At which strain along [100] under uniaxial stress does the volume per atom of HfSnO4 (Cmmm) reach 12.87 Å³, within 0.01 Å³? This question is answered by calculations with PBE in VASP. Calculations can be carried out only at the following settings: 0, +1, +2 and +3 %.

The first run, at 0 %, gives 12.68 Å³. Because the current value is too low and stretching a crystal usually gives it more volume, the setting is moved accordingly. The run at +2 % gives 12.87 Å³. Since this is within the tolerance, the search is complete.